The aim of this search is the pressure that brings the c-axis thermal expansion coefficient at 300 K of TaB2 (P6/mmm) to 11.31 ×10⁻⁶/K within 0.10 ×10⁻⁶/K. All runs use PBEsol in VASP 6.6.1. I have set up calculations at 0, 3, 6 and 9 GPa only. Settings between these values are not possible.

I started at 0 GPa, which gives 11.98 ×10⁻⁶/K. Since the first value, taken at one end of the available settings, was too high, the remaining candidates all lie on a single side. Next comes 6 GPa, and it gives 10.50 ×10⁻⁶/K. A straight line through the last two runs reaches the target at about 2.7 GPa. The nearest available setting is 3 GPa, which gives 11.33 ×10⁻⁶/K. The run at 3 GPa gives 11.33 ×10⁻⁶/K, which meets the target. I needed three runs.

For reference, here are the runs from this report in the order in which I carried them out.

| pressure (GPa) | c-axis thermal expansion coefficient at 300 K (×10⁻⁶/K) |
|---|---|
| 0 | 11.98 |
| 6 | 10.50 |
| 3 | 11.33 |